# Finding a wanted maximum zone-centre phonon frequency without LO shift within crystals that contain germanium

This search looked for a maximum zone-centre phonon frequency without LO shift of 813.56 cm⁻¹, within 20.00 cm⁻¹, among 12 crystals that contain germanium. The maximum zone-centre phonon frequency without LO shift was computed candidate by candidate with PBEsol in VASP.

For reference, the candidates' volumes per atom from earlier calculations were as follows.

```json
[
  {"candidate": "HfTiGe2O6", "structure": "P4/mmm", "volume per atom (Å³)": 12.4},
  {"candidate": "MnPtGe", "structure": "P6_3/mmc", "volume per atom (Å³)": 14.5},
  {"candidate": "Pd2SiGe", "structure": "P4/mmm", "volume per atom (Å³)": 14.8},
  {"candidate": "CuGeAsSe", "structure": "R3m", "volume per atom (Å³)": 21.5},
  {"candidate": "RbGe2AsBr2", "structure": "P-6m2", "volume per atom (Å³)": 27.3},
  {"candidate": "La2GePbO6", "structure": "P4/mmm", "volume per atom (Å³)": 14.2},
  {"candidate": "GeN2", "structure": "Pa-3", "volume per atom (Å³)": 8.6},
  {"candidate": "LaAlGe", "structure": "I4_1md", "volume per atom (Å³)": 22.8},
  {"candidate": "Si3Ge3Sn2", "structure": "P3m1", "volume per atom (Å³)": 24.4},
  {"candidate": "Si9Ge", "structure": "R3m", "volume per atom (Å³)": 20.3},
  {"candidate": "Mg2Ge", "structure": "P-62m", "volume per atom (Å³)": 19.8},
  {"candidate": "SiGeAs2O", "structure": "Cc", "volume per atom (Å³)": 20.4}
]
```

Earlier results for crystals that contain germanium showed that those with a larger volume per atom mostly had a lower maximum zone-centre phonon frequency without LO shift. This trend guided the choice of candidates. The search began with Si9Ge, which gave 502.70 cm⁻¹. The result lay below the target. The next candidate, La2GePbO6, had a smaller volume per atom (14.2 Å³) and gave 679.51 cm⁻¹. A straight line through the two latest results set the target near a volume per atom of 9.6 Å³, so GeN2, at 8.6 Å³, was calculated next. It gave 992.79 cm⁻¹. From the last two points, a straight line gave about 11.8 Å³ for the volume per atom at the target. HfTiGe2O6, with 12.4 Å³, was nearest among those left and gave 824.49 cm⁻¹. This crystal met the target, so the search stopped here.